Target Debye temperature: a search through crystals of space group R3m

Of 11 crystals of space group R3m, one was sought with a Debye temperature of 230.56 K, within 30.00 K. The Debye temperature was calculated candidate by candidate, using PET-OMAD-S in UPET. For each candidate the mean nearest-neighbour distance had been calculated before. The table gives these values.

| candidate | mean nearest-neighbour distance (Å) |
|---|---|
| ZrSi4GeN8 | 1.87 |
| ZnBeS2 | 2.15 |
| AlGa4P4N | 2.22 |
| AlGaB2N4 | 1.66 |
| AlIn4N5 | 2.07 |
| Zn3Cd2TeS4 | 2.40 |
| Hf3Ta2Nb2N7 | 2.20 |
| GaHgSbTe | 2.68 |
| YSc2AlN4 | 2.21 |
| AlGa3InSb5 | 2.67 |
| MgCdSe2 | 2.59 |

Among crystals of space group R3m, a larger mean nearest-neighbour distance had mostly gone with a lower Debye temperature in earlier results. The search was steered by this.

1. A first calculation on MgCdSe2 gave a Debye temperature of 191.36 K.
2. The last result was below the target. Next was Zn3Cd2TeS4, chosen for its smaller mean nearest-neighbour distance of 2.40 Å, and it gave 238.89 K.

That matched the target of 230.56 K within the tolerance, and the search among crystals stopped here.